I want the biaxial strain in the (0001) plane at which the basal-plane lattice thermal conductivity at 300 K of SiC (wurtzite) reaches 437.90 W/(m K), within 9.00 W/(m K). I calculate it with PBEsol in VASP 6.6.1. I have no settings other than -0.8, 0, +0.8 and +1.6 % to work with.

The first run, at +1.6 %, gives 384.40 W/(m K).

Since the first run sat at an extreme setting and gave too low a value, only one direction is left to search. The next run used +0.8 %. It gave 441.70 W/(m K).

That meets the target of 437.90 W/(m K), and I end the search.